We seek the share of Si replaced by Ge at which Si (diamond) has a Debye temperature of 528.53 K, to within 20.00 K. The answer comes from PBE calculations run in VASP. Runs can be carried out at 0, 25, 50, 87.5 and 100 %, and at no other setting.

The first setting tried is 0 %. It gives 631.41 K. The opening run, at an outermost setting, returned a value above the target. All remaining candidates lie on one side of it. The search continues with 50 %, which gives 453.25 K. A straight line through the last two runs reaches the target at about 29 %. The nearest available setting is 25 %, which gives 522.62 K. This lies within the tolerance of the target, and the search ends.